Exercise: at which biaxial strain in the (0001) plane does the mean nearest-neighbour distance of B2SbAs (P3m1) reach 2.104 Å, within 0.001 Å? Calculations with PBEsol in VASP 6.6.1 answer this. The available settings are limited to -2.4, -1.6, -0.8 and 0 %.

The first run, at 0 %, gives 2.121 Å. Because stretching a crystal usually moves its atoms apart, a result that is too high calls for -0.8 % next. It gives 2.112 Å. By a straight line through the last two runs, the target lies at about -1.51 %. Running -1.6 %, the closest available, yields 2.104 Å. Close enough to 2.104 Å, within the tolerance. Done.